This search asks at which pressure the lattice parameter c of LiZn4Bi2P (P4/mmm) reaches 11.3711 Å, within 0.0100 Å. PBEsol calculations in VASP answer it. Runs exist only at the following settings: 0, 1.5, 3 and 4.5 GPa.

A first run at 0 GPa returns 11.5999 Å. So far the result is too high. Because pressure usually shortens the lattice parameters, the next run uses 1.5 GPa and obtains 11.4961 Å.

A linear estimate from the last two runs puts the target near 3.3 GPa. We run at 3 GPa, the closest setting available, and obtain 11.4213 Å. Drawing a straight line through the last two results, we expect the target at about 4.0 GPa. The run at 4.5 GPa, the nearest option, yields 11.3662 Å. That matches the target of 11.3711 Å within the tolerance, and the search ends after four runs.